# Search over strain along [0001] under uniaxial stress for a target minimum optical phonon frequency in Mg2ZnO3 (P-3m1)

For Mg2ZnO3 (P-3m1), we searched for the strain along [0001] under uniaxial stress at which the minimum optical phonon frequency equals 153 cm⁻¹ to within 1 cm⁻¹, using PBEsol as implemented in VASP 6.6.1. Runs could be performed only at -3, -2, -1 and 0 %.

The search begins at −2 %, with a result of 149 cm⁻¹.

This is too low, and a single run does not show in which direction to move, so a second run was made at −1 %. It gives 146 cm⁻¹.

A straight line through the last two runs reaches the target at about −3.3 %. The nearest available setting is −3 %, which gives 153 cm⁻¹.

This is within the tolerance, so the search is complete.